Pressure needed for a given lattice parameter b in H4CSN2 (Pnma)

At what pressure is the lattice parameter b of H4CSN2 (Pnma) equal to 8.123 Å, within 0.030 Å? r2SCAN+D3(BJ) calculations in the unnamed plane-wave code give the answer. Runs are possible only at the following settings: 0, 2, 4, 6 and 8 GPa.

First run: 8 GPa, result 7.768 Å.

The value so far is too low. Since pressure usually shortens the lattice parameters, the next setting is 4 GPa. It gives 7.970 Å.

The last step went the right way but not far enough. At 2 GPa, further on, the result is 8.130 Å.

This is within the tolerance of the target, so the search ends.

By interpolation, 8.123 Å itself corresponds to about 2.09 GPa.